Sought is the pressure at which Ni (bcc) has a volume per atom of 9.67 Å³ (within 0.02 Å³). Calculations with LDA in GPAW 26.7.0 are used for this. The runs are restricted to 0, 2.5, 5 and 10 GPa.

The search is started at 0 GPa, where 10.04 Å³ results. Because pressure lowers the volume per atom, a value that is too high indicates on which side the next setting should lie. The setting 2.5 GPa was taken and yielded 9.94 Å³.

The linear estimate from the last two runs is about 9.3 GPa. At 10 GPa, the closest setting available, 9.68 Å³ is obtained. The target of 9.67 Å³ is reached within the tolerance. No further settings were tried.

The table below lists every run described above, in the order in which it was performed.

| pressure (GPa) | volume per atom (Å³) |
|---|---|
| 0 | 10.04 |
| 2.5 | 9.94 |
| 10 | 9.68 |